We have 9 elemental crystals. We want one with an elastic constant C12 of 35.43 GPa, give or take 3.00 GPa. Each candidate is calculated separately with PET-OMAD-S in UPET.

Earlier calculations give the mean nearest-neighbour distance of each candidate. The table below lists these values.

| candidate | mean nearest-neighbour distance (Å) |
|---|---|
| Sb (P6/mmm) | 3.085 |
| Y (fcc) | 3.518 |
| Sn (P6_3/mmc) | 2.825 |
| Se (Pm-3m) | 2.785 |
| As (R-3m) | 2.534 |
| Li (fcc) | 3.058 |
| Sn (diamond) | 2.827 |
| Si (I4_1/amd) | 2.478 |
| Li (hcp) | 3.052 |

For elemental crystals, a larger mean nearest-neighbour distance mostly goes with a lower elastic constant C12. Earlier results show this. It helps us pick the next candidate.

The search starts at Si. There the elastic constant C12 is 118.84 GPa. The value lies above the target. The next candidate should have a larger mean nearest-neighbour distance. Li (fcc) has 3.058 Å, and it gives 11.55 GPa. By a straight line through the last two points, the target lies near 2.929 Å in mean nearest-neighbour distance. Sn (diamond) (2.827 Å) is nearest and gives 33.81 GPa. Sn (diamond) meets the target. Its value is 33.81 GPa. The search took three runs.